Goal: a band gap of 1.53 eV for Na3AsS4 (P-42_1c), within 0.01 eV, by choosing the biaxial strain in the (100) plane. Method: PBE, run in VASP. Only the settings -2.4, -1.2, 0, +1.2 and +2.4 % are open to us.

The search starts at −1.2 %, which gives 1.46 eV. This value is too low. One run does not show which way to go. So a second run is made at 0 %, and it gives 1.51 eV. The last step helped but fell short. Going on to +1.2 % gives 1.53 eV. The result is close enough to 1.53 eV. The search is complete after three runs.

Here is the full list of runs, in the order in which they were made.

```
strain (%)  band gap (eV)
−1.2                 1.46
0                    1.51
1.2                  1.53
```